### Screening selenium-doped crystals for a target gap between filled and empty levels

Which of 9 selenium-doped crystals has a gap between filled and empty levels of 0.537 eV, within 0.040 eV? This was determined by calculating the gap between filled and empty levels of one candidate at a time in the unnamed plane-wave code with rVV10. The following table lists the previously calculated change in volume per atom of each candidate.

```
candidate   crystal structure                      defect  change in volume (%)
GeBiTe3                 P-31m  Se-doped, cell of 30 atoms                 -0.73
Pb3I5Br                  P3m1  Se-doped, cell of 36 atoms                 -1.47
SnS2                CdI2 type  Se-doped, cell of 27 atoms                 -0.82
Mo4Te5S3                   Cm  Se-doped, cell of 24 atoms                  0.80
ZrI2Cl2                  P2/c  Se-doped, cell of 30 atoms                 -0.25
GeS                      Pnma  Se-doped, cell of 32 atoms                  0.86
MnCl2                    R-3m  Se-doped, cell of 36 atoms                 -0.13
ScGe2SbTe5               P3m1  Se-doped, cell of 36 atoms                 -0.76
ZrHfTiS6                 P3m1  Se-doped, cell of 36 atoms                  0.74
```

Since earlier results for selenium-doped crystals show that a larger gap between filled and empty levels is mostly found together with a larger change in volume per atom, the candidates were chosen accordingly.

1. A first calculation for Se-doped ZrI2Cl2 yields 0.200 eV.
2. To bring the result up, Se-doped ZrHfTiS6 was tried, having a larger change in volume per atom of 0.74 %. It gives 0.533 eV.

This crystal is thus the one that was sought, found after two runs.